Using VASP 6.6.1 and PBE, we sought the thickness of a film with (100) faces at which the ionisation energy of Mg3ZnO4 (I4/mmm) comes to 4.752 eV, with a tolerance of 0.008 eV. The possible settings are 4.3, 6.4, 8.5 and 10.7 Å, and no others.

At 6.4 Å, the starting value is 4.834 eV.

Since the value is too high and one run leaves the direction open, we test 10.7 Å and get 4.753 eV.

That matches 4.752 eV within tolerance, so the search stops here, after two runs.